Which thickness of a film with (111) faces gives Pd (fcc) a density of states near the Fermi level of 2.224 states/eV per atom, within 0.002 states/eV per atom? Runs with revPBE in SIESTA settle it. Structures had been relaxed with PBEsol before these calculations. The search is limited to 4.5, 8.9, 13.4 and 17.9 Å, as runs at other settings are not possible.

First run: 4.5 Å, result 2.388 states/eV per atom. Starting at the extreme setting left a value that is too high. Every remaining setting lies on one side. The next run uses 8.9 Å and gives 2.229 states/eV per atom. Right direction, too short a step. The next run goes on to 17.9 Å and gives 2.211 states/eV per atom. The target lies between the results at 8.9 Å and 17.9 Å. The next run, at 13.4 Å between them, gives 2.225 states/eV per atom. This is within the tolerance of the target, so the search ends.